The question addressed here is what biaxial strain in the (001) plane gives CsCl (CsCl type) a band gap of 4.95 eV, allowing a deviation of 0.01 eV. It is answered by calculations with PBE in VASP. Runs can be carried out at 0, +0.5, +1 and +1.5 % and at no other settings.

The first run, at 0 %, gives 5.00 eV. The value from the first run, taken at an end of the range, was too high. Since the search cannot go further in that direction, it proceeds to +1 %, where the value is 4.90 eV. From a linear estimate based on the last two runs, about +0.50 % is expected to give the target. The calculation is therefore run at +0.5 % and returns 4.95 eV. The result is within the tolerance, so no further runs are needed. The search required three runs in total.